### Tuning the volume per atom of SnTe (rock salt) by biaxial strain in the (110) plane

We searched for the biaxial strain in the (110) plane that brings the volume per atom of SnTe (rock salt) to 31.927 Å³ within 0.080 Å³, calculating each setting with PBEsol in VASP 6.6.1. Calculations are available only at -2, -1, 0, +1 and +2 %, so the answer is limited to these settings.

The first run, at 0 %, gives 31.112 Å³. So far the result is too low. Because stretching a crystal usually gives it more volume, the search continued with +2 % and obtained 31.936 Å³. That settles it: +2 % gives 31.936 Å³, which meets the target. By interpolation between the runs, 31.927 Å³ itself corresponds to about +1.98 %.